The effective electron mass of crystals that contain magnesium and a search for a target value

The task is to find which of 11 crystals that contain magnesium comes to an effective electron mass of 0.178 mₑ, allowing 0.020 mₑ. The candidates are calculated with HSE06 in VASP, one at a time.

From previous calculations, the band gap is known for all of the candidates. These values are collected in the table.

```
candidate    structure  band gap (eV)
MgAlNO          Pmc2_1            4.2
MgZnCd2Te4          Pm            1.9
MgPb2SeS2        P-3m1            0.8
MgPbP2           I-42d            1.1
Mg2AlCuSe4       I-42m            2.7
La2MgGeO6          R-3            6.1
MgSnSbP     I2_12_12_1            1.1
MgZnGaAgS4         I-4            3.0
MgZn3Se4         P-4m2            2.6
MgBe3Ge4P8          C2            1.8
Mg2CdHgTe4        P3m1            1.3
```

For crystals that contain magnesium, previous calculations suggest that a larger band gap usually goes together with a larger effective electron mass. The search made use of this trend. MgAlNO is calculated first, with a result of 0.312 mₑ. This is too high, so the next candidate has a smaller band gap: MgZnGaAgS4, with 3.0 eV. It gives 0.218 mₑ. The last two results give a straight line. The target lies at a band gap of about 2.5 eV. Of the candidates left, MgZn3Se4 is closest (2.6 eV). It gives 0.149 mₑ. A linear estimate points to a band gap of about 2.8 eV. Among the remaining crystals, Mg2AlCuSe4 is closest (2.7 eV). For it, 0.183 mₑ is found. The result is within the tolerance, which means this crystal is the answer, found after four runs.